Screening films with (100) faces that contain sulfur by minimum direct gap

We searched 14 films with (100) faces that contain sulfur for a minimum direct gap of 2.18 eV within 0.04 eV, running r2SCAN in VASP 6.6.1 on one candidate at a time. The table below lists the mean nearest-neighbour distance of each candidate from earlier calculations.

```
candidate       crystal structure    film  mean nearest-neighbour distance (Å)
Cd2SeS(100)                Pmn2_1   4.2 Å                               2.4998
RbKS3(100)                 Cmc2_1  14.7 Å                               2.5254
Zn2CdSeS2(100)              I-4m2   9.9 Å                               2.3653
Pb4TeSeS2(100)               C2/m   7.0 Å                               2.7687
Cd3TeSeS(100)                Imm2   4.4 Å                               2.5595
Cd3Se2S(100)                I-4m2   4.3 Å                               2.5265
Zn5TeS4(100)                I-4m2   5.9 Å                               2.3178
K2S3(100)                  Cmc2_1   7.2 Å                               2.4925
BPS4(100)                     I-4  13.2 Å                               1.9402
Zn2CdS3(100)               Cmc2_1  17.8 Å                               2.3395
Ag3PS4(100)                Pmn2_1  11.3 Å                               2.2147
Cd5Se4S(100)                 Immm   3.9 Å                               2.5682
MgCd2S3(100)               Pmn2_1   6.1 Å                               2.4404
Li2SO4(100)                P2_1/c   8.1 Å                               1.5951
```

Among films with (100) faces that contain sulfur, earlier results had shown that the minimum direct gap was mostly smaller where the mean nearest-neighbour distance was larger. We used this to pick candidates.

The minimum direct gap of BPS4(100), the first candidate, was 2.57 eV. Since the result was too high, we chose Ag3PS4(100), with a larger mean nearest-neighbour distance of 2.2147 Å. It gave 2.17 eV. This was the crystal being looked for, and the search ended there.